Search among crystals of space group C2/m for a given minimum direct gap

Among 16 crystals of space group C2/m, one is sought whose minimum direct gap lies within 0.200 eV of 1.860 eV. The minimum direct gap is obtained candidate by candidate from PBE0 calculations in VASP 6.6.1. Structural relaxation had been carried out earlier with PBE.

The mean atomic mass of each candidate is already known and is listed below.

\begin{tabular}{lr}
\hline
candidate & mean atomic mass (u) \\
\hline
Sc2S3 & 37.22 \\
Ti3Bi4O12 & 61.66 \\
TaPb2BiS6 & 99.67 \\
Nb2O5 & 37.97 \\
TiGe3O8 & 32.81 \\
ZrSi3O8 & 25.29 \\
TiSi3O8 & 21.68 \\
TaPb2SbS6 & 90.95 \\
TaPb2AsS6 & 86.26 \\
AlGa2Cu3O6 & 37.76 \\
Y4NbBi2SbO14 & 55.10 \\
Si3GeO8 & 23.74 \\
Ta2O5 & 63.13 \\
AlGaCu2O4 & 35.97 \\
Y2Sc3InN6 & 42.63 \\
AlInCu2O4 & 41.61 \\
\hline
\end{tabular}

For crystals of space group C2/m, earlier calculations indicate that the minimum direct gap is mostly smaller where the mean atomic mass is higher. The selection of candidates follows this trend.

For Nb2O5, the first candidate, the minimum direct gap comes out at 4.800 eV. With the result above the target, TaPb2SbS6 follows, having a mean atomic mass of 90.95 u, which is higher. Its result is 1.575 eV. Linear estimation from the last two results points to a mean atomic mass near 86.27 u. TaPb2AsS6, whose mean atomic mass is 86.26 u, is the closest left, and it gives 1.771 eV. As the value meets the target of 1.860 eV within the tolerance, the search ends with this crystal.